We have 8 crystals of space group P4mm and want the one whose density of states at the Fermi level is 0.516 states/eV per atom, give or take 0.010 states/eV per atom. Each candidate is calculated separately with PBEsol in VASP.

Previous calculations have already provided the mean nearest-neighbour distance of all candidates, as shown here:

| candidate | mean nearest-neighbour distance (Å) |
|---|---|
| CoBiO3 | 1.95 |
| PdPtGe2 | 2.52 |
| CrSbO3 | 1.97 |
| WMoSi3Ge | 2.59 |
| RuWSi3Ge | 2.52 |
| VWSi3Ge | 2.54 |
| CoAsO3 | 1.88 |
| CoSbO3 | 1.93 |

A rule of thumb from earlier work on crystals of space group P4mm: where the mean nearest-neighbour distance is larger, the density of states at the Fermi level is mostly lower. This guides the choice here.

The first candidate is RuWSi3Ge, and its density of states at the Fermi level comes out at 0.450 states/eV per atom.

Too low. A smaller mean nearest-neighbour distance should help, so CrSbO3 is next, with a mean nearest-neighbour distance of 1.97 Å, and it gives 0.158 states/eV per atom.

With CrSbO3 the value went the wrong way, which shows that the mean nearest-neighbour distance is not the only factor. We are below the target, so I chose CoAsO3, which has a smaller mean nearest-neighbour distance (1.88 Å). The calculation gives 0.513 states/eV per atom.

So this crystal is the one, found after three runs.